The aim is to find the strain along [0001] under uniaxial stress that brings the static permittivity of BaCl2 (P-62m) to 10.19, with a tolerance of 0.04. Runs were done with PBEsol in VASP. Runs can only be performed at the following settings: -3, -2, -1 and 0 %.

The first run, at 0 %, gives 11.04. The first run was made at an extreme of the available settings, and its result was too high. Only settings on one side therefore remain, so -1 % was tried next. This gave 10.67. The linear estimate based on the last two points is about -2.3 %. Since -2 % is the nearest setting that can be used, it was run next and yields 10.39. A linear estimate from the last two runs puts the target at about -2.7 %. The closest setting available, -3 %, was used and gives 10.18. This falls within the tolerance, so the search is complete after four runs.